# Screening of crystals that contain lead for mean nearest-neighbour distance

The task is to identify which of 12 crystals that contain lead has a mean nearest-neighbour distance of 2.95 Å, within 0.03 Å. The mean nearest-neighbour distance is calculated for one candidate at a time with LDA in SIESTA.

The table below lists the known mean atomic mass for each candidate.

```
candidate,mean atomic mass (u)
Zn3Pb3Te5Se (P3m1),127.9
MoPb2 (P6_222),170.1
Cd2SnPb2S5 (R3m),91.8
MgPbS2 (P4/mmm),73.9
SnPb3O4 (P4mm),100.5
Pb2TeS (P4/mmm),143.5
Rh3Pb2S2 (R-3m),112.5
LiAgPbN2 (P-4m2),70.0
MgPbO2 (P4/nmm),65.9
Pb2SeS (Amm2),131.4
Pb2Bi2Te5 (P-3m1),163.4
ZnPb5Se2S4 (Amm2),115.6
```

For crystals that contain lead, earlier results indicate that the mean nearest-neighbour distance is mostly larger where the mean atomic mass is higher. This trend is used to select the next candidate. Starting with SnPb3O4, the calculation yields a mean nearest-neighbour distance of 2.29 Å. Since the result falls short of the target, the next candidate should have a higher mean atomic mass. This is MoPb2 (170.1 u), which gives 2.95 Å. After two runs, MoPb2 is found to meet the target, with 2.95 Å.